### Tuning the mean nearest-neighbour distance of Cs2TaCl6 (Fm-3m) by share of Cs replaced by K

Target: a mean nearest-neighbour distance of 2.690 Å for Cs2TaCl6 (Fm-3m), within 0.004 Å. I vary the share of Cs replaced by K and calculate with PBE, using VASP 6.6.1. Runs are possible at 0, 25, 50, 75 and 100 % only.

I start at 0 %. It gives 2.721 Å. Since the first run sat at an extreme setting and gave too high a value, only one direction is left to search. The next run used 50 %. It gave 2.699 Å. Drawing a straight line through the last two results, I expect the target at about 70 %. At 75 %, the nearest setting, the result is 2.678 Å. The results for 50 % and 75 % lie on either side of 2.690 Å, and these two settings are neighbours. Both are outside the tolerance, so the search stops here. 50 % comes closest, with 2.699 Å. A linear estimate gives 61 % for the target.